# Films that contain ruthenium with a chosen density of states near the Fermi level

Search among 8 films that contain ruthenium for a density of states near the Fermi level of 0.8 states/eV per atom, within 0.1 states/eV per atom. Each density of states near the Fermi level is calculated separately, with PBEsol in the unnamed code.

The table lists the mean nearest-neighbour distance of each candidate. The values come from earlier calculations.

```
candidate        crystal structure                     film  mean nearest-neighbour distance (Å)
Fe2Ru5B14(100)                   –  10 Å, Fe at the surface                                1.872
TiAlCoRu(110)                F-43m                   10.4 Å                                2.481
Ni2PtRu3(100)                 Pmma                    7.4 Å                                2.476
Ir2Ru5B14(100)                   –  10 Å, Ir at the surface                                1.896
Co2Ru5B14(100)                   –  10 Å, Co at the surface                                1.875
RuB2(100)                     Pmmn                   18.5 Å                                1.909
CoIr2Ru(010)                    Cm                    6.7 Å                                2.517
Al4CoNiRu2(100)             I4/mmm                    8.3 Å                                2.469
```

The choice rests on earlier results for films that contain ruthenium. In these, the mean nearest-neighbour distance and the density of states near the Fermi level mostly rise together. The search begins with Ni2PtRu3(100), whose density of states near the Fermi level is 1.7 states/eV per atom. Since the result is too high, the next candidate has a smaller mean nearest-neighbour distance. This is RuB2(100), with 1.909 Å. Its result: 0.2 states/eV per atom. The value falls short. The choice moves to a larger mean nearest-neighbour distance: Al4CoNiRu2(100), at 2.469 Å. It gives 0.8 states/eV per atom. This is the crystal that was sought.